Here the question is which of 14 crystals that contain tellurium has a density of 7.71 g/cm³, within 0.08 g/cm³. To answer it, I calculate the density with PBEsol in CP2K, one crystal at a time.

I do not need to calculate the mean atomic mass. It is known for all candidates and listed here.

```
candidate    structure  mean atomic mass (u)
Sn2Pb3Te4Se        R3m                 144.8
ZnAu2GeTe4         I-4                 130.3
ScTe         rock salt                  86.3
GeSnTe2         P4/mmm                 111.6
SnPb2Te2Se       P-3m1                 144.5
CaZrTe3           Pnma                 102.8
LiInTeO           Pmm2                  66.3
Sb4Te3SeS2          Cm                 101.3
InCoTeSe          P3m1                  95.1
Cs2BiSbTe4        C2/m                 138.4
NaCdCuTe2        P-4m2                  90.8
GeSnTe2           R-3m                 111.6
Ba2CuTeSe6        I4/m                  94.0
TaTe4           P4/mcc                 138.3
```

I choose the next candidate using a trend from earlier results: in crystals that contain tellurium, a higher mean atomic mass mostly comes with a higher density.

I start with LiInTeO, whose density comes out as 5.17 g/cm³. Since the value is too low, I choose a crystal with a higher mean atomic mass, namely TaTe4 at 138.3 u. Its result is 7.73 g/cm³. With this crystal I have found the one with 7.71 g/cm³, after two runs in all.